Here is our question. Which of 11 crystals of space group Fm-3m that contain oxygen has a density of 6.40 g/cm³, within 0.10 g/cm³? We calculate the density for one candidate at a time, using SevenNet-0 in SevenNet.

Before starting, look at the mean atomic mass. The table gives it for all candidates.

| candidate | mean atomic mass (u) |
|---|---|
| Ba2ZrTiO6 | 50.97 |
| Ca2TaAlO6 | 38.41 |
| TiGe2SnO6 | 40.78 |
| NbVAg2O6 | 45.56 |
| Ba2NaRuO6 | 49.47 |
| Ba2ZnMoO6 | 53.20 |
| ZrHfPb2O6 | 78.01 |
| LaTaPb2O6 | 83.03 |
| Sr2HfSnO6 | 56.84 |
| ZrTiPb2O6 | 64.95 |
| Ba2CoMoO6 | 52.55 |

Earlier work on crystals of space group Fm-3m that contain oxygen gives us a hint. If the mean atomic mass is higher, the density is mostly higher as well. We follow this hint when choosing. First we calculate TiGe2SnO6. The result is 5.41 g/cm³. The result is below what we want. We turn to Ba2ZnMoO6, which has a higher mean atomic mass of 53.20 u. Its calculation gives 6.34 g/cm³. Here we have found the crystal we were looking for. No more candidates need checking.